# Target ionisation energy search in films that contain strontium

Sought here is a crystal among 13 films that contain strontium with an ionisation energy of 7.7 eV, within 0.2 eV. Values come from r2SCAN in the unnamed plane-wave code, one candidate at a time. Earlier calculations give the band gap of each candidate:

\begin{tabular}{lrrr}
\hline
candidate & crystal structure & film & band gap (eV) \\
\hline
SrTa2O6(11-20) & P-31m & 7.9 Å & 4.7 \\
Ba6Sr5Ca4S15(100) & – & 11 Å, Ca at the surface & 2.0 \\
Sr2TiSnO6(100) & I4/m & 8.5 Å & 3.0 \\
KSrCO3F(11-20) & P-6m2 & 10.5 Å & 4.3 \\
SrMoO4(001) & I4\_1/a & 12.2 Å & 4.1 \\
Sr2Ca2Bi2O(100) & Imm2 & 4.8 Å & 0.8 \\
Sr2HfSiO6(110) & Fm-3m & 5.5 Å & 2.0 \\
SrCuAs(11-20) & P6\_3/mmc & 8.4 Å & 0.8 \\
SrCdSnH2(11-20) & P3m1 & 7.1 Å & 0.9 \\
Sr2SnO4(110) & Cmce & 5.2 Å & 2.7 \\
SrSnS2(010) & P2\_1/c & 5.8 Å & 2.1 \\
Sr2ZrTiO6(100) & I4/m & 11.4 Å & 3.4 \\
Sr2ZnAsP(110) & Cmc2\_1 & 8.2 Å & 1.4 \\
\hline
\end{tabular}

For films that contain strontium, a larger band gap has mostly gone with a higher ionisation energy in earlier results. The choice is guided by that. Starting with Sr2HfSiO6(110) gives 4.9 eV. Below target, so the search moves to a larger band gap: KSrCO3F(11-20) at 4.3 eV gives 5.7 eV. That is too low, so a crystal with a larger band gap is next: SrTa2O6(11-20), whose band gap is 4.7 eV. It gives 7.8 eV. With a result matching 7.7 eV, this crystal is the one looked for. It took three runs.